For ScInO3 (R3c), the pressure that gives a lattice parameter c of 14.37 Å, within 0.05 Å, is sought with CHGNet 0.3.0 calculations in the chgnet package. Only the settings 0, 5, 10, 15 and 20 GPa are available for runs.

Starting at 0 GPa gives 14.61 Å. Because pressure usually shortens the lattice parameters, a value that is too high points to 5 GPa. That setting gives 14.36 Å. That is close enough to 14.37 Å, within tolerance, so no further run is made.